Finding the biaxial strain in the (001) plane that gives Ti3NiSi4 (Pm) a chosen volume per atom

The aim is a volume per atom of 13.79 Å³ for Ti3NiSi4 (Pm), within 0.01 Å³, and the setting to vary is the biaxial strain in the (001) plane. Each run is a PBEsol calculation in the unnamed code. For this question I work with the settings 0, +0.75, +1.5 and +2.25 % only, because those are the ones at which a run can be done.

Starting at 0 %, I find 13.75 Å³. The current result is too low. I use the fact that stretching a crystal usually gives it more volume, so +1.5 % is the natural next step. It gives 13.79 Å³. This is near enough to 13.79 Å³, and the search is finished.